Which of 11 crystals that contain cadmium has a band gap of 1.238 eV, within 0.060 eV? We calculate the band gap candidate by candidate with r2SCAN in the unnamed plane-wave code.

We start from the mean atomic mass, which is known for all candidates:

| candidate | mean atomic mass (u) |
|---|---|
| MgCd5Te6 (Pm) | 112.66 |
| Cd6TeSe3S2 (P2) | 91.92 |
| Cd2Bi2O7 (C2/m) | 68.62 |
| AlCd2AgTe4 (Amm2) | 108.76 |
| Cd5Se2S3 (I-4m2) | 81.62 |
| MgCdO2 (I-42d) | 42.18 |
| In2CdO4 (spinel) | 58.01 |
| CdPt3 (Cu3Au type) | 174.41 |
| MnCd4Te4Se (R3m) | 109.39 |
| Mg2ZnCdSe4 (P3m1) | 67.79 |
| Zn3CdTe2SeS (Cm) | 84.35 |

Among crystals that contain cadmium, a higher mean atomic mass has mostly gone together with a smaller band gap in earlier results, and the search makes use of this.

1. The first candidate is CdPt3, and its band gap comes out as 0.000 eV.
2. The result lies below the target. We move to a lower mean atomic mass and choose MnCd4Te4Se (109.39 u), which yields 0.536 eV.
3. Since the result is too low, we go to a lower mean atomic mass: Mg2ZnCdSe4, at 67.79 u, gives 1.884 eV.
4. A linear estimate from the last two results places the target near a mean atomic mass of 87.73 u. We take Zn3CdTe2SeS, the closest remaining candidate at 84.35 u, and obtain 1.209 eV.

The result lies within the tolerance. We take this crystal as the answer and end the search.